Identifying one of the crystals that contain carbon with a specified elastic constant C44

Target for this search: an elastic constant C44 of 205.1 GPa, within 7.0 GPa, among 10 crystals that contain carbon. The candidates are calculated one by one with MACE-MPA-0 in MACE 0.3.16.

Earlier calculations provide the formation energy for every candidate, as given in the following table.

| candidate | structure | formation energy (eV/atom) |
|---|---|---|
| ZrTa6SiC4 | P-6m2 | −0.5236 |
| HfTaC2 | P4/nmm | −0.8640 |
| TiTa3VC5 | I4mm | −0.6803 |
| HfTa8AlC6 | P-6m2 | −0.5796 |
| Mn2ZnFeC | P4/mmm | −0.0352 |
| Si4GeC5 | I-4 | −0.1446 |
| CaPCN | R3m | −0.4587 |
| HfTa3P2C2 | P3m1 | −0.5933 |
| TaNb2CN2 | P-3m1 | −0.8526 |
| TaSnC2 | P-4m2 | 0.4168 |

In earlier work on crystals that contain carbon, crystals with a higher formation energy have mostly shown a lower elastic constant C44. The next candidate is chosen with this in mind. The search began with Mn2ZnFeC. Its elastic constant C44 came out as 79.5 GPa. Too low. Following the rule of thumb, TiTa3VC5 was chosen next for its lower formation energy of −0.6803 eV/atom, and it gave 180.6 GPa. Drawing a straight line through the previous two results pointed to a formation energy of about −0.8366 eV/atom. Among those left, TaNb2CN2 (−0.8526 eV/atom) was closest. Its result was 133.2 GPa. The result for TaNb2CN2 moved away from the target, contrary to the rule of thumb. The formation energy is evidently not the sole factor. The search continues. As the value is too low, the search moved to a lower formation energy, choosing HfTaC2 (−0.8640 eV/atom). The calculation gave 208.8 GPa. The result for HfTaC2, 208.8 GPa, meets the target. It was found after four runs.